PBE calculations in the unnamed code, one candidate at a time, are used to find which of 10 crystals of space group R-3m reaches an elastic constant C11 of 71.92 GPa within 10.00 GPa. From earlier calculations, the candidates have the following volumes per atom:

```
candidate,volume per atom (Å³)
ScInN2,12.247
ScGaN2,10.604
Sc3InN4,11.865
Ni3SnPbS2,17.650
ScAlN2,9.976
Bi,36.853
Sc5PN4,12.687
Zr3Ge3N8,12.206
TaW3,16.537
Al4CoAg,17.054
```

Among crystals of space group R-3m, a larger volume per atom has mostly gone with a lower elastic constant C11 in earlier results, and this guides the search. The first candidate, Sc3InN4, gives 383.58 GPa. To lower the result, the next candidate has a larger volume per atom: Bi at 36.853 Å³, yielding 66.09 GPa. With this result, the crystal matching 71.92 GPa is found.